Goal: find the uniaxial strain along z at which the shortest interatomic distance of Cs2AgBiBr6 (Fm-3m) reaches 2.846 Å, within 0.001 Å. Calculations with PBE in the unnamed plane-wave code. The grid of settings is fixed at 0, +1.5, +2.25 and +3 %, so every run has to use one of these.

The starting run, at 0 %, yields 2.854 Å. Run one sat at the edge of the available settings and came out too high. With one side left to search, +2.25 % is next. Result: 2.845 Å. The target is met within tolerance after two runs. No further runs.